Task: find the strain along [100] under uniaxial stress at which the mean nearest-neighbour distance of Nb4MnC2S4 (P2/m) reaches 2.2385 Å, within 0.0006 Å. Calculations use PBEsol in GPAW. Results can be obtained only for 0, +1, +2 and +3 %.

The first run is at +1 %. It gives 2.2420 Å. The value so far is too high. Since stretching a crystal usually moves its atoms apart, the next setting is 0 %. It gives 2.2385 Å. The result is close enough to 2.2385 Å. The search ends here, after two runs.